## Setting pressure so that B2PN (Cmm2) has the wanted lattice parameter c

This search concerns B2PN (Cmm2): which pressure gives a lattice parameter c of 5.013 Å, within 0.001 Å? Each run is an r2SCAN+D3(BJ) calculation in VASP 6.6.1. Only the settings 0, 1, 2, 3 and 4 GPa are available, so the search is limited to these values.

The search opens with a run at 3 GPa, which gives 4.999 Å.

Because pressure usually shortens the lattice parameters and the current value is too low, the next setting to try is 1 GPa. This yields 5.013 Å.

The result matches the target within the tolerance, so we stop here.